This section searches 15 crystals that contain arsenic for one with a volume per atom of 17.1 Å³, within 0.5 Å³, calculating one candidate at a time with vdW-DF-cx in SIESTA 5.4.2. Known values of mean atomic mass for all candidates:

```
candidate	structure	mean atomic mass (u)
In4B2Sb2AsP3	Cm	74
In8Sb3As5	Cm	104
Ga2In2BiAs3	P3m1	100
In2SbAs	P4/mmm	107
Sc2AlAs3	P-6m2	57
BaZnAsF	P4/nmm	74
AlIn2As3	P-3m1	80
Zn2Sn2As3P	C2	78
Ga4AsPN2	P-42m	52
Cu3AsS3	R3c	52
ScPdAs	half-Heusler	75
Al8Sb3As5	Cm	60
BiAsSe2	P3m1	110
CdPbAsCl	P3m1	107
Al3SbAs2	I-4m2	59
```

For crystals that contain arsenic, earlier results point to a trend: a higher mean atomic mass mostly comes with a larger volume per atom. The choice of candidates follows it.

The first candidate is Ga2In2BiAs3, with a volume per atom of 28.6 Å³. Too high. Moving to a lower mean atomic mass, the next choice is Cu3AsS3 (52 u), which yields 17.3 Å³. This is the crystal that was looked for, and the search ends here.